### Selection of a crystal with a required band gap from crystals that contain nitrogen

The aim is to identify, among 11 crystals that contain nitrogen, one whose band gap equals 1.69 eV within 0.06 eV. Each candidate is calculated separately in FLEUR MaX-R8.1 using PBE. Relaxation of the crystal structures had been carried out beforehand with PBEsol. The table below gives the known mean atomic mass for every candidate.

```json
[
  {"candidate": "Nb4CN3", "structure": "Fmm2", "mean atomic mass (u)": 53},
  {"candidate": "BC2N", "structure": "Pmm2", "mean atomic mass (u)": 12},
  {"candidate": "Sr3PN", "structure": "Pm-3m", "mean atomic mass (u)": 62},
  {"candidate": "Zr6C5N", "structure": "P-31m", "mean atomic mass (u)": 52},
  {"candidate": "ScInN2", "structure": "P2/m", "mean atomic mass (u)": 47},
  {"candidate": "TaNb5N6", "structure": "Pmm2", "mean atomic mass (u)": 61},
  {"candidate": "ScAlN2", "structure": "P4/nmm", "mean atomic mass (u)": 25},
  {"candidate": "Hf3NbN4", "structure": "C2/m", "mean atomic mass (u)": 86},
  {"candidate": "YAl2InN4", "structure": "P-42m", "mean atomic mass (u)": 39},
  {"candidate": "YScAl2N4", "structure": "P2/m", "mean atomic mass (u)": 30},
  {"candidate": "HfNbN2", "structure": "P4/mmm", "mean atomic mass (u)": 75}
]
```

For crystals that contain nitrogen, previous results show a tendency for the band gap to be smaller where the mean atomic mass is higher. This is used to guide the search.

For the first candidate, YAl2InN4, the calculation yields 1.38 eV. This lies below the target. With its lower mean atomic mass of 30 u, YScAl2N4 is calculated next and gives 0.65 eV. With YScAl2N4, the value departs from the target rather than approaching it, so the mean atomic mass cannot be the sole guide. The search is continued. With the value too low, BC2N is chosen next for its lower mean atomic mass of 12 u. The calculation returns 1.70 eV. This is close enough to the target of 1.69 eV, and the search concludes with this crystal after three runs.